Screening of crystals that contain silicon for a target band gap

Among 12 crystals that contain silicon, a crystal with a band gap of 2.848 eV, within 0.200 eV, is sought. Candidates are calculated one after the other with RPBE in GPAW. All calculations were performed on structures previously relaxed with PBE. For all candidates, the mean atomic mass is known in advance. The values are given in the following table.

| candidate | mean atomic mass (u) |
|---|---|
| SiGeO4 (C2) | 27 |
| CoNi2RuSi8 (P4/mmm) | 42 |
| SiGe2Sn (Cm) | 73 |
| Co4SiGe7 (C2) | 64 |
| NiPtIr2Si4 (Pm) | 94 |
| Si3SnO8 (C2/m) | 28 |
| HfSiGeSnO8 (P2) | 44 |
| TiSiC2 (P6_3mc) | 25 |
| SiPbC2 (R3m) | 65 |
| Si2C (Cm) | 23 |
| TiSi3O8 (C2) | 22 |
| NiPtSi2 (Pmn2_1) | 77 |

In choosing candidates, use is made of earlier results for crystals that contain silicon, in which a smaller band gap was mostly found where the mean atomic mass was higher. A first calculation was made for CoNi2RuSi8, giving 0.000 eV. The value is too low. The search moves to a lower mean atomic mass. For TiSi3O8, with 22 u, the result is 4.209 eV. A linear estimate from the last two results places the target near a mean atomic mass of 28 u. The closest remaining candidate is Si3SnO8, at 28 u, for which 3.244 eV was obtained. The search has been concluded without a match. On the basis of the results obtained so far and the rule used to guide the search, the wanted crystal is expected to have a mean atomic mass between 28 u and 42 u, but none of the untried candidates falls in that range. The closest result, 3.244 eV, was obtained for Si3SnO8.